**Screening crystals of space group R-3m for a given shear modulus**

The search covers 12 crystals of space group R-3m, with the goal of a shear modulus of 193.8 GPa to within 7.0 GPa. Candidates are calculated one by one with PET-OMat-S as implemented in UPET 0.3.1. Earlier calculations give the mean nearest-neighbour distance of each candidate, as listed in the following table.

```
candidate    mean nearest-neighbour distance (Å)
Ir3Ru4                                      2.69
NaLi6Sc                                     2.99
LaSm                                        3.67
Zr3HfN4                                     2.28
Li3PdRu3O8                                  2.08
AuIrS2                                      2.33
Ba2PI                                       3.35
In2CN                                       2.37
HfSi5N8                                     1.85
AlFe2Sn                                     2.52
LiVSe2                                      2.62
MnFe2Ni12Pt                                 2.51
```

Earlier results for crystals of space group R-3m show that those with a larger mean nearest-neighbour distance mostly have a lower shear modulus. This guides the choice of candidates.

The calculation for AlFe2Sn, the first candidate, gives 75.7 GPa.

The result lies below the target, so the search turns to HfSi5N8, whose mean nearest-neighbour distance of 1.85 Å is smaller. Its calculated value is 192.8 GPa.

Since this result is within the tolerance of the target value, the search among the candidates is complete.